Dependence of the band gap of CdO (wurtzite) on thickness of a film with (10-10) faces

The aim is to find the thickness of a film with (10-10) faces at which the band gap of CdO (wurtzite) reaches 0.72 eV, within 0.03 eV. This is determined by calculations with PBE in SIESTA 5.4.2. The geometries were taken from an earlier relaxation with LDA. The runs are restricted to the settings 6.2, 9.3, 12.4 and 15.5 Å.

Starting at 12.4 Å gave 0.30 eV.

As the result lies below the target and the trend is not yet known, a second point was calculated at 6.2 Å, with the result 0.73 eV.

With this result inside the tolerance, the search was concluded after two runs.